### Which biaxial strain in the (001) plane brings the density of Co2NiPt (C2/m) to a set value

The question is which biaxial strain in the (001) plane gives Co2NiPt (C2/m) a density of 13.01 g/cm³, to within 0.01 g/cm³, and it is answered by EAM calculations in LAMMPS 22 Jul 2025. Calculations are available only at 0, +1.2, +2.4 and +3.6 %, so the answer has to be chosen from among these settings.

Starting at 0 %, the result is 13.15 g/cm³. We know that stretching a crystal usually lowers its density. With the value so far too high, this tells us to continue with +1.2 %, and that run yields 13.07 g/cm³. A straight line through the last two runs reaches the target at about +2.1 %. The nearest available setting is +2.4 %, which gives 13.01 g/cm³. With this result inside the tolerance, the search is finished.